# Targeting a specified Debye temperature in TiAlCu2 (Heusler) through control of pressure

Calculations with PET-OMAD-S, performed in UPET, are used to determine the pressure at which the Debye temperature of TiAlCu2 (Heusler) equals 447.26 K to within 6.00 K. Within this study, a crystal can be evaluated at 0, 4, 8 and 16 GPa only.

The search begins at 0 GPa, where the result is 398.18 K. The first run used the extreme setting, and the value it gave is too low. Only settings on one side of the range remain, so 8 GPa is tried next. It gives 431.52 K.

The last step brought the value closer but fell short, so the setting is advanced to 16 GPa. The result is 460.97 K. The settings 8 GPa and 16 GPa are neighbours, and the target of 447.26 K lies between their results, but neither result is within the tolerance. The closer of the two is 16 GPa, with 460.97 K. A linear interpolation between them reaches the target at about 12.3 GPa.